So, for Mg2Ge (antifluorite), we're looking for the isotropic strain where the shortest interatomic distance comes out at 2.673 Å, within 0.004 Å. Each run is an r2SCAN calculation in the unnamed plane-wave code. Before guessing, remember that the setting can only be -3.12, -1.25, -0.76 and 0 %, because those are the runs we are able to do.

At 0 %, the first calculation comes out at 2.757 Å. Here is the reasoning. The value is too high, and stretching the lattice lengthens the bonds. Following that, we pick -0.76 % and get 2.736 Å. If the change were linear, the target would be at about -3.04 %. Nearest to that is -3.12 %, and the run there gives 2.671 Å. So we are within the tolerance of the target and can stop here.